Which of 8 crystals that contain aluminium has a band gap of 0.588 eV, within 0.090 eV? Each candidate is calculated in turn. The calculations use PBE+D3(BJ) in Quantum ESPRESSO. The crystal structures were relaxed beforehand with PBE. Known values of the mean atomic mass for the candidates are these.

```
candidate,structure,mean atomic mass (u)
Al2GaInO6,P-6m2,33.45
Al2BN3,Immm,17.80
AlGa2InAs4,R3m,72.62
Al5Cd,P2/m,41.22
Al3Ga2Sb2As3,R3m,68.87
Al2BiAsO6,Pm,43.39
AlIn,Fd-3m,70.90
Al2GaInCu4O8,P2/m,38.79
```

Among crystals that contain aluminium, a higher mean atomic mass mostly goes with a smaller band gap. Earlier results show this. The choice of candidate follows from it.

The search starts with Al5Cd. The result is 0.000 eV.

The result is below the target. So a crystal with a lower mean atomic mass comes next: Al2GaInO6, at 33.45 u. It yields 1.913 eV.

Drawn straight through the last two results, the line meets the target near 38.83 u in mean atomic mass. Al2GaInCu4O8 comes nearest of the rest, at 38.79 u. The value is 1.099 eV.

The search ends without a match. The results so far and the search rule put the wanted mean atomic mass between 38.79 u and 41.22 u. No untried candidate falls in that range. The closest result came from Al2GaInCu4O8, at 1.099 eV. The search took three runs.